Matching a required formation energy within a set of crystals of space group R3m that contain arsenic

Which of 8 crystals of space group R3m that contain arsenic reaches a formation energy of -0.4041 eV/atom within 0.0100 eV/atom? I address this with LDA calculations in Quantum ESPRESSO 7.5, one candidate after another.

I use the known mean atomic mass of the candidates, given below, to guide the search.

```json
[
  {"candidate": "Ga5SbAs2P2", "mean atomic mass (u)": 68.22},
  {"candidate": "Al3Ga2As5", "mean atomic mass (u)": 59.50},
  {"candidate": "Al2Ga3Sb3As2", "mean atomic mass (u)": 77.83},
  {"candidate": "GaBSbAs", "mean atomic mass (u)": 69.30},
  {"candidate": "AlIn4As2P3", "mean atomic mass (u)": 72.90},
  {"candidate": "GaInSbAs", "mean atomic mass (u)": 95.31},
  {"candidate": "Ga2AsP", "mean atomic mass (u)": 61.34},
  {"candidate": "In4SbAs2P", "mean atomic mass (u)": 95.23}
]
```

Earlier results for crystals of space group R3m that contain arsenic show that those with a higher mean atomic mass mostly have a higher formation energy. I use this trend to guide the choice of the next candidate.

The first candidate is AlIn4As2P3, for which I obtain -0.2492 eV/atom.

Since the value is too high, the next candidate should have a lower mean atomic mass. I take Al3Ga2As5 (59.50 u), which yields -0.4055 eV/atom.

This crystal is the one sought, as its value is close enough to -0.4041 eV/atom to meet the tolerance.